This section determines the pressure at which the density of SnSe2 (CdI2 type) reaches 8.2 g/cm³, within 0.1 g/cm³, using PBE+D3(BJ) calculations in the unnamed code. Calculations are available only at the settings -1, 0, 0.9, 2.1, 4.5, 9, 15, 22.5 and 30 GPa.

At 0 GPa, the initial run gives 6.0 g/cm³. It is known that pressure raises the density. As the result so far is too low, the search moves to 4.5 GPa, where the value is 6.6 g/cm³. The last two runs, joined by a straight line, point to roughly 16.50 GPa. At 15 GPa, the closest setting that can be used, the result is 7.5 g/cm³.

Following a straight line through the two latest results leads to about 23.17 GPa. The nearest setting, 22.5 GPa, produces 7.9 g/cm³. A straight line through the last two runs reaches the target at about 28.12 GPa. The nearest available setting is 30 GPa, which gives 8.3 g/cm³. The result therefore matches the target of 8.2 g/cm³ within the tolerance, and no further runs are needed.